Searching crystals that contain tin for a given maximum zone-centre phonon frequency without LO shift

Among 12 crystals that contain tin, I looked for one with a maximum zone-centre phonon frequency without LO shift of 177 cm⁻¹ to within 20 cm⁻¹, running r2SCAN in the unnamed code on one candidate after the other.

Earlier calculations already provide the volume per atom of all candidates:

```
candidate         structure  volume per atom (Å³)
Zn6SnO8               Fm-3m                 10.64
MgCu2SnS4             I-42m                 20.61
AlCu2Sn3               Fmm2                 19.14
Fe2IrSn               F-43m                 14.57
CoAuSn               I4/mmm                 17.02
ScPdSn         half-Heusler                 21.55
HfSn3O8               P-42m                 11.32
ZnSnO3                  R32                 11.37
SiSn                 P6_3mc                 27.20
HfZn2SnO6                R3                 11.41
CaSnO3     cubic perovskite                 12.96
NiAuSn               I4/mmm                 17.26
```

In earlier results for crystals that contain tin, the volume per atom and the maximum zone-centre phonon frequency without LO shift mostly move in opposite directions. A larger volume per atom therefore points to a lower maximum zone-centre phonon frequency without LO shift, and that guides the choice.

1. I started with CoAuSn and got a maximum zone-centre phonon frequency without LO shift of 220 cm⁻¹.
2. Too high. The next candidate is NiAuSn, whose volume per atom is larger at 17.26 Å³, and it gives 199 cm⁻¹.
3. The last result lies above the target. Going to a larger volume per atom, the choice is AlCu2Sn3 with 19.14 Å³, giving 174 cm⁻¹.

With this result inside the tolerance, the search is complete after three runs.